At which pressure does the density of Bi2Te3 (R-3m) reach 8.00 g/cm³, within 0.04 g/cm³? Calculations with r2SCAN in VASP answer this question. Runs are restricted to 0, 1, 2 and 3 GPa, and no intermediate settings can be computed.

The search begins at 2 GPa, which gives 8.23 g/cm³.
So far the value is too high. Since pressure raises the density, the next setting lies on the side that corrects this, and 1 GPa gives 8.08 g/cm³.
A straight line through the last two runs reaches the target at about 0.5 GPa. The nearest available setting is 0 GPa, which gives 7.90 g/cm³.
The search ends without a match. Between 0 GPa and 1 GPa, which are neighbours among the available settings, the target of 8.00 g/cm³ is bracketed, yet both results miss the tolerance. The nearer one belongs to 1 GPa (8.08 g/cm³), and linear interpolation puts the target at about 0.6 GPa.

The table below gives every run in the order of execution.

| pressure (GPa) | density (g/cm³) |
|---|---|
| 2 | 8.23 |
| 1 | 8.08 |
| 0 | 7.90 |